### Matching a desired effective electron mass among crystals of three elements

Calculations with PBEsol+D3(BJ) in SIESTA, one candidate at a time, are used to find which of 9 crystals of three elements has an effective electron mass of 1.47 mₑ, allowing 0.01 mₑ.

Earlier calculations already provide the minimum direct gap of each candidate, listed in the table below.

| candidate | minimum direct gap (eV) |
|---|---|
| MgZnSe2 (P6_3mc) | 1.8 |
| GaIn3P4 (R3m) | 0.6 |
| AlIn5P6 (P3m1) | 1.1 |
| Na4SnO3 (Cc) | 2.1 |
| CaMg2As2 (P-3m1) | 1.7 |
| KMgAs (P4/nmm) | 1.6 |
| Al2SeS (Cm) | 1.5 |
| ZnSnO3 (R32) | 1.2 |
| MgGeO3 (C2/c) | 2.6 |

Earlier results for crystals of three elements offer a useful guide: among them, a larger minimum direct gap mostly goes with a larger effective electron mass. That pattern shapes the choice of which candidate to try.

The calculation begins with KMgAs and returns 0.15 mₑ. The result falls short, which calls for a crystal with a larger minimum direct gap. The choice falls on Na4SnO3, at 2.1 eV, and the calculation gives 1.47 mₑ. This is within the tolerance of the target value, so this crystal is the answer.